# Search over biaxial strain in the (0001) plane for a set volume per atom of GaInAsP (R3m)

The question is which biaxial strain in the (0001) plane brings the volume per atom of GaInAsP (R3m) to 25.260 Å³, within 0.070 Å³. Calculations with MACE-MPA-0 in MACE 0.3.16 answer it. The available settings are 0, +1.2, +2.4 and +3.6 %. No others can be run.

At +3.6 %, the first result is 26.558 Å³. So far the result is too high. Since stretching a crystal usually gives it more volume, the next setting is +1.2 %. It gave 25.671 Å³. A straight line through the last two runs reaches the target near +0.1 %. The nearest available setting is 0 %. It gives 25.239 Å³. The result lies within the tolerance. No further runs are needed.